The question addressed here is at which thickness of a film with (110) faces the mean nearest-neighbour distance of HfTiSi2Ge2 (F222) reaches 2.5875 Å, within 0.0060 Å. It is answered by PBE calculations in the unnamed code. Within the present scheme, calculations are possible exclusively at 4.4, 6.5, 8.7 and 10.9 Å.

The first run, at 6.5 Å, gives 2.5093 Å. This is too low, and a single run does not show in which direction to move. A second run is therefore made at 10.9 Å, giving 2.6037 Å. With the target between the values obtained at 6.5 Å and 10.9 Å, the next calculation is made at 8.7 Å, yielding 2.5876 Å. Since this is within the tolerance, the search terminates here, having required three runs.